Target mean nearest-neighbour distance in crystals of space group P3m1

Which of 14 crystals of space group P3m1 has a mean nearest-neighbour distance of 1.65 Å, within 0.02 Å? We calculate the mean nearest-neighbour distance for one candidate at a time with MS2 in GPAW.

The table lists the mean atomic mass of each candidate. These values are already known.

| candidate | mean atomic mass (u) |
|---|---|
| Ga3AsP2 | 57.67 |
| GaAlP2 | 39.66 |
| BaGaGeH | 70.17 |
| MgZnSeS | 50.18 |
| SrGaSiH | 46.61 |
| Ge5Sn | 80.31 |
| GaBP2 | 35.62 |
| AlGaSbP | 62.36 |
| GaBN2 | 27.14 |
| CuPt | 129.31 |
| CuBiNF | 76.38 |
| ScInN2 | 46.95 |
| AuSbS2 | 95.71 |
| Al2GaAs3 | 58.08 |

For crystals of space group P3m1, earlier results link the two properties. Those with a higher mean atomic mass mostly have a larger mean nearest-neighbour distance. The next candidate is chosen on this basis. The search begins with MgZnSeS, which gives 2.43 Å. The result is above the target. Next is GaBN2, whose mean atomic mass is lower, at 27.14 u. It gives 1.66 Å. This crystal is the match. The search took two runs.